This brief records a search among 13 crystals of space group P3m1 for a maximum zone-centre phonon frequency without LO shift of 198.48 cm⁻¹ (tolerance 10.00 cm⁻¹). Each candidate is calculated in turn with the unnamed plane-wave code at the PBEsol level.

Earlier calculations provide the bulk modulus for every candidate, as given in the following table.

| candidate | bulk modulus (GPa) |
|---|---|
| ZrNb2CN2 | 301.12 |
| Ga6As5P | 71.70 |
| AlNiRh | 198.33 |
| ZnCd3Te2Se2 | 47.92 |
| WMoB | 287.40 |
| InB2SbP2 | 90.30 |
| Y3ScIn4B4N12 | 85.51 |
| AlWMoC | 237.73 |
| NbMo2CN2 | 357.90 |
| Nb2Mo2CN3 | 350.82 |
| HfTiPC | 182.97 |
| AlGaCO | 127.27 |
| Al2GaSb2As | 57.92 |

For crystals of space group P3m1, previous results indicate that the maximum zone-centre phonon frequency without LO shift is mostly higher where the bulk modulus is higher. The choice of candidates is guided accordingly.

Calculation begins with AlGaCO, which gives 658.58 cm⁻¹.

The last value being too high, ZnCd3Te2Se2 follows, with a lower bulk modulus of 47.92 GPa. It returns 191.69 cm⁻¹.

Since the value is sufficiently close to the target of 198.48 cm⁻¹, this is the crystal that was being looked for. The search required two runs.